The task is to pick from 9 crystals that contain silicon the one whose maximum zone-centre phonon frequency without LO shift is 381 cm⁻¹, to within 4 cm⁻¹. Each candidate in turn is calculated with PET-OMAD-S, using UPET.

The table below shows the mean nearest-neighbour distance of each candidate, as found in earlier calculations.

```
candidate   structure  mean nearest-neighbour distance (Å)
TiPdSi2        Pmc2_1                               2.4469
LuNbSi2        Pmc2_1                               2.5508
WSiGe              Pm                               2.6170
Ti2NbMoSi4       Pmm2                               2.5957
SiGe7           P-4m2                               2.4348
Si7Ge3           Imm2                               2.3604
NbWSiGe          Pmm2                               2.5469
TiSi3C4          Amm2                               1.9060
Ti2TaNbSi8       Amm2                               2.4982
```

Earlier results for crystals that contain silicon link the two properties: a larger mean nearest-neighbour distance usually means a lower maximum zone-centre phonon frequency without LO shift. We use this to choose.

The first candidate is TiSi3C4. Its maximum zone-centre phonon frequency without LO shift comes out as 802 cm⁻¹. This lies above the target. We move to a larger mean nearest-neighbour distance and pick WSiGe (2.6170 Å). It gives 382 cm⁻¹. This is the crystal we looked for.